Calculations with PET-OMat-S+D3(BJ) in UPET 0.3.1 are used to find the pressure at which the lattice parameter a of AlCuO2 (R-3m) comes to 2.8203 Å, allowing a deviation of 0.0050 Å. Calculations can be performed only at the following settings: 0, 4, 8, 12 and 16 GPa.

The first run, at 12 GPa, gives 2.7710 Å. The value obtained so far is too low. Since pressure usually shortens the lattice parameters, the next run is made at 4 GPa, which gives 2.8199 Å. At 4 GPa the result, 2.8199 Å, is within the required tolerance. The search is complete after two runs.